This memo tracks a search on AlB3N4 (Imm2). The pressure is varied until the change in volume per atom is -1.86 % within 0.30 %. All runs use PET-OMat-S+D3(BJ) in UPET 0.3.1. The run grid is fixed at 0.5, 1, 1.5 and 2 GPa. Points between these settings cannot be run.

At 1 GPa, the first calculation gives -3.76 %.

The result falls short. A second setting is needed to see the slope. At 0.5 GPa we get -1.92 %. The target was -1.86 %. This result is within the tolerance, so the search stops.